Selecting from crystals that contain lanthanum by shear modulus

We search 14 crystals that contain lanthanum for one with a shear modulus of 48.34 GPa to within 3.00 GPa. Candidates are calculated one after another using SevenNet-l3i5 in SevenNet. The mean nearest-neighbour distance of each candidate is known from earlier calculations and is listed in the following table.

```
candidate	mean nearest-neighbour distance (Å)
La2CdCu2 (Cmmm)	2.85
La2LuYO6 (P3m1)	2.32
LaRe2SiC (Cmcm)	2.25
LaInAu2O4 (C2/m)	2.11
La3ZrO (Pm-3m)	2.75
KLaTi2O6 (Fm-3m)	2.13
La2ScAlO6 (P4/mmm)	2.09
La3ScGe3 (P-6m2)	2.99
La3GaO (Pm-3m)	2.73
La5YO9 (P3m1)	2.41
La2TeSO2 (Aem2)	2.46
La2MnFeSi2 (P-4m2)	2.59
LaCr2B6 (Immm)	1.98
KLaHf2Se6 (P4/mmm)	2.80
```

Among crystals that contain lanthanum, a larger mean nearest-neighbour distance has mostly gone together with a lower shear modulus in earlier results, and the choice of candidates is guided by this. The first candidate is KLaHf2Se6, with a shear modulus of 22.47 GPa. The value falls short of the target, so we turn to a smaller mean nearest-neighbour distance and calculate La2MnFeSi2 (2.59 Å), which yields 27.32 GPa. The result lies below the target. Moving to a smaller mean nearest-neighbour distance, we calculate La5YO9 (mean nearest-neighbour distance 2.41 Å) and find 27.99 GPa. Because this is too low, the search moves to La2LuYO6, a crystal with a smaller mean nearest-neighbour distance of 2.32 Å. Its result is 23.98 GPa. Against the expected trend, La2LuYO6 moves the result away from the target, which shows that the mean nearest-neighbour distance is not all that counts. We continue the search. Since the result is too low, the next candidate should have a smaller mean nearest-neighbour distance. We choose La2ScAlO6, with 2.09 Å, and obtain 95.58 GPa. A straight line through the last two results puts the target at a mean nearest-neighbour distance of about 2.24 Å. Of the crystals left, LaRe2SiC comes nearest, with 2.25 Å, and gives 48.89 GPa. With this result, the crystal sought has been found, after six runs in total.